**Which of the crystals that contain barium has the wanted maximum zone-centre phonon frequency without LO shift**

Which of 9 crystals that contain barium has a maximum zone-centre phonon frequency without LO shift of 698.4 cm⁻¹, within 20.0 cm⁻¹? Candidates are calculated one at a time with PBEsol in CP2K 2026.2.

Earlier calculations already give the bulk modulus of every candidate, listed below.

\begin{tabular}{lrr}
\hline
candidate & structure & bulk modulus (GPa) \\
\hline
BaPd2SbP & P4mm & 59.6 \\
KBaNbPbO6 & F-43m & 133.3 \\
Ba2TiRuO6 & Fm-3m & 182.5 \\
BaSiO3 & cubic perovskite & 190.7 \\
BaTaAsO2 & P4/mmm & 129.9 \\
Ba3InO & Pm-3m & 35.9 \\
Ba2HfSe2S2 & I4/mmm & 57.6 \\
BaSnPCl & R3m & 24.8 \\
Ba3ZnO & Pm-3m & 32.9 \\
\hline
\end{tabular}

Within crystals that contain barium, earlier results mostly pair a higher bulk modulus with a higher maximum zone-centre phonon frequency without LO shift. The selection follows this. A first calculation on BaPd2SbP returns 281.6 cm⁻¹. Too low. Next is Ba2TiRuO6, which has a higher bulk modulus (182.5 GPa), giving 710.3 cm⁻¹. This is the crystal we were looking for, so the search stops here.